# Biaxial strain in the (110) plane needed for the target strain normal to the plane of RbCl (CsCl type)

The task is to find the biaxial strain in the (110) plane giving RbCl (CsCl type) a strain normal to the plane of −1.829 %, to within 0.200 %. Runs are done with PBEsol in VASP 6.6.1. Calculations can be run at -2.4, -1.2, +1.2 and +2.4 % and at no other settings.

Starting at −1.2 % gives 0.890 %. So far the result is too high, and a crystal that is stretched in a plane usually gets thinner across it. The search therefore moves to +1.2 %, giving −0.891 %. A linear estimate from the last two runs puts the target near +2.5 %. We run at +2.4 %, the closest available setting, and get −1.768 %. This is within tolerance of the target, so the search ends.